The target was a volume per atom of 21.890 Å³, within 0.050 Å³, for Al2GaAsP2 (P3m1), to be reached by choosing the biaxial strain in the (0001) plane. The calculations were done with PET-MAD-S 1.6 in UPET. No runs were possible at settings other than 0, +1, +2 and +3 %.

At 0 %, the first result was 21.231 Å³. The value so far was too low. Since stretching a crystal usually gives it more volume, the next run used +2 %, which gave 21.892 Å³. The result matched the target of 21.890 Å³ within the tolerance, and no further runs were made. By interpolation between the runs, the value would be exactly 21.890 Å³ at about +1.99 %.